At what share of Sb replaced by As does GaIn4Sb5 (Imm2) attain a volume per atom of 28.0 Å³, to within 0.3 Å³? Calculations with PBEsol in GPAW are used to answer this. Within this study, a crystal can be evaluated at 0, 40, 60, 80 and 100 % only.

The first run, at 100 %, gives 27.0 Å³. The initial calculation was made at an extreme setting and produced a value below the target. This leaves only settings on one side, and the search proceeds to 80 %, for which the result is 28.1 Å³. This is within the tolerance around the target, and no further runs are needed. The search required two runs in total.